Finding the share of Sc replaced by Li that gives ScPd (CsCl type) the wanted volume per atom

At which share of Sc replaced by Li does the volume per atom of ScPd (CsCl type) come to 16.841 Å³, within 0.200 Å³? Calculations with PET-OMAD-S in UPET 0.3.1 answer this. Runs can only be set up at the following settings: 0, 25, 50, 75 and 100 %.

The first run, at 25 %, gives 16.471 Å³. This is too low, and a single run does not show which way to go, so a second run is made at 50 %. It gives 15.153 Å³.

The last step went the wrong way, so the next run is at 0 %, on the other side. It gives 17.403 Å³. No setting meets the tolerance. The target of 16.841 Å³ lies between the results for 0 % and 25 %, two neighbouring settings, but neither is close enough. The closer one is 25 %, with 16.471 Å³. A straight line between the two results reaches 16.841 Å³ at about 15 %.